**Finding a crystal of the required density among crystals that contain ruthenium**

Which of these 15 crystals that contain ruthenium comes to a density of 7.80 g/cm³ within 0.40 g/cm³? Candidates are taken one at a time, with HSE06 calculations in the unnamed plane-wave code. Known values of mean atomic mass for all candidates:

| candidate | structure | mean atomic mass (u) |
|---|---|---|
| Ba2LiRuO6 | Fm-3m | 47.87 |
| AlRu3Mo2 | P4/mmm | 87.02 |
| RuSi | Pnma | 64.58 |
| Ir3Ru3W2 | P-6m2 | 155.94 |
| Ba2LaRuO6 | P-1 | 61.06 |
| IrRu3 | P6_3/mmc | 123.86 |
| Al3Ni2Ru | P-3m1 | 49.90 |
| Sr2TiRuO6 | Fm-3m | 42.02 |
| Ti2CuRu | P4/mmm | 65.09 |
| Ti3Ru | Cmcm | 61.17 |
| Pd3RuSi8 | Pm-3m | 53.75 |
| Al4Ni3Ru | P4/mmm | 48.13 |
| Ru8W | I4/mmm | 110.27 |
| Al3Ru2 | P-3m1 | 56.62 |
| Al3Ni2Ru | P4/mmm | 49.90 |

For crystals that contain ruthenium, earlier data show a higher density mostly accompanying a higher mean atomic mass. That trend informs which candidate comes next. First up is Al3Ni2Ru (P4/mmm), which gives 6.74 g/cm³. Below target, hence a candidate with a higher mean atomic mass: Al3Ru2, with 56.62 u, giving 6.22 g/cm³. Al3Ru2 does not follow the rule of thumb: its result is further from the target. Mean atomic mass alone is not enough to guide the choice, and we go on. As the result is below the target, the next candidate should have a higher mean atomic mass. Ti2CuRu, at 65.09 u, comes out at 7.55 g/cm³. That matches the target of 7.80 g/cm³. Search closed after three runs.